Which of 9 crystals that contain germanium has a formation energy of -0.249 eV/atom, within 0.050 eV/atom? Candidates are calculated one by one, using rev-vdW-DF2 in CP2K 2026.2.

The table below lists the mean nearest-neighbour distance of every candidate, as obtained in earlier calculations.

<table>
<tr><th>candidate</th><th>mean nearest-neighbour distance (Å)</th></tr>
<tr><td>Ge2Sn5C3 (P3m1)</td><td>2.3272</td></tr>
<tr><td>Ge4SnTe4Se (R3m)</td><td>2.8849</td></tr>
<tr><td>TiPdGe (P4/nmm)</td><td>2.6213</td></tr>
<tr><td>Si3GeC (R3m)</td><td>2.1366</td></tr>
<tr><td>SiGe3 (P3m1)</td><td>2.4529</td></tr>
<tr><td>Cs2GeSnBr2Cl4 (I4/mmm)</td><td>2.9353</td></tr>
<tr><td>AlGeTe3 (P-31m)</td><td>2.6409</td></tr>
<tr><td>SnGeSiC (P3m1)</td><td>2.2021</td></tr>
<tr><td>GeSn5C4 (R3m)</td><td>2.2687</td></tr>
</table>

Earlier results for crystals that contain germanium show that those with a larger mean nearest-neighbour distance mostly have a lower formation energy. This guides the choice of candidates. We began with Si3GeC, which gives 0.364 eV/atom. Since the value is too high, the search moves to a larger mean nearest-neighbour distance and takes Ge2Sn5C3 (2.3272 Å), which yields 0.765 eV/atom. Ge2Sn5C3 departs from the rule of thumb, its result lying further from the target, so the mean nearest-neighbour distance alone is an imperfect guide. Being too high, this points towards a larger mean nearest-neighbour distance. The candidate AlGeTe3, with a mean nearest-neighbour distance of 2.6409 Å, gives -0.257 eV/atom. This is the crystal sought, and the search ends after three runs.